Determination of the biaxial strain in the (001) plane required for a target mean nearest-neighbour distance in CsFeS2 (Immm)

The aim was to identify the biaxial strain in the (001) plane at which CsFeS2 (Immm) has a mean nearest-neighbour distance of 2.5307 Å, within 0.0010 Å. To this end, SevenNet-0 calculations were carried out with SevenNet. No runs are possible at settings other than -3, -1.5, 0, +1.5 and +3 %.

A value of 2.5263 Å resulted from the initial run at 0 %. The value obtained so far was too low. Since stretching a crystal usually moves its atoms apart, the search moved to +1.5 %, which gave 2.5338 Å. The target of 2.5307 Å falls between the results obtained with 0 % and +1.5 %, which are neighbouring settings, yet neither result lies within the tolerance. The nearer value, 2.5338 Å, corresponds to +1.5 %. An estimate of approximately +0.9 % is obtained by linear interpolation.